At what biaxial strain in the (0001) plane does the density of Hf5CN4 (R-3m) come to 13.34 g/cm³, within 0.03 g/cm³? This is answered by calculations with PBEsol, carried out in VASP. Calculations exist at 0, +1, +2 and +3 %. Settings in between were not run.

The first run, at 0 %, gives 13.86 g/cm³. We know that stretching a crystal usually lowers its density. With the value so far too high, the next run is placed at +2 %. It gives 13.52 g/cm³. Following a straight line through the two most recent runs, the target would be met at roughly +3.1 %. At +3 %, the nearest setting, the result is 13.35 g/cm³. This is within the tolerance, and the search ends after three runs.